Among 9 crystals that contain gallium, the aim is a bulk modulus of 77.56 GPa (tolerance 0.90 GPa). Candidates are calculated one by one using PET-OMAD-S in UPET 0.3.1.

Below, each candidate is given with its formation energy from prior calculations.

\begin{tabular}{lr}
\hline
candidate & formation energy (eV/atom) \\
\hline
AlGaBiAs (I2\_12\_12\_1) & -0.1095 \\
LiGaCdPt (F-43m) & -0.4982 \\
AlGa2InSbAs3 (Pmm2) & -0.2419 \\
Y2GaSn2As (Amm2) & -0.6894 \\
Ga3BiP2 (I-4m2) & -0.1741 \\
GaInCu2S4 (I-42m) & -0.5607 \\
GaIn4As4N (I-4m2) & -0.0833 \\
ScAlGaBP4 (Pm) & -0.4075 \\
AlGaIn4Sb2P4 (Cm) & -0.2014 \\
\hline
\end{tabular}

Prior data on crystals that contain gallium link a higher formation energy with a lower bulk modulus in most cases. This relation directs the search. Starting with AlGaBiAs, we obtain a bulk modulus of 51.07 GPa. Since the value lies below the target, we choose LiGaCdPt, a crystal with a lower formation energy (-0.4982 eV/atom). It returns 104.66 GPa. From a straight line through the latest two points, the target corresponds to a formation energy of about -0.3016 eV/atom. We calculate AlGa2InSbAs3 (-0.2419 eV/atom), the closest match, and obtain 56.69 GPa. A straight line through the last two results puts the target at a formation energy of about -0.3534 eV/atom. Of the remaining candidates, ScAlGaBP4 comes nearest (-0.4075 eV/atom) and gives 77.18 GPa. No further candidates need to be examined, since this crystal meets the tolerance.